# A target band gap among crystals of space group R3

This search goes through 9 crystals of space group R3 one at a time, calculating the band gap with SCAN in GPAW, until one reaches 2.14 eV within 0.10 eV. Relaxation of the structures had been done with PBEsol ahead of these runs. The table lists the known mean atomic mass of every candidate.

| candidate | mean atomic mass (u) |
|---|---|
| ZnCdSn2O6 | 51 |
| MgTi2GeO6 | 29 |
| ScGa2InSe6 | 77 |
| YAlO3 | 33 |
| SiGeSn2O6 | 43 |
| Ni4Si3Ge | 49 |
| AlInO3 | 38 |
| NaLiTa2O6 | 49 |
| ZrCdAu6Se6 | 133 |

Among earlier results for crystals of space group R3, those with a higher mean atomic mass mostly have a smaller band gap, which guides the choice here. Starting with ScGa2InSe6, we obtain 0.90 eV. The value is too low, so the next candidate, ZnCdSn2O6, has a lower mean atomic mass (51 u). It yields 1.81 eV. A straight line through the last two results puts the target at a mean atomic mass of about 42 u. Of those left, SiGeSn2O6 comes nearest (43 u), and it gives 2.16 eV. This meets the target of 2.14 eV, so it is the crystal in question.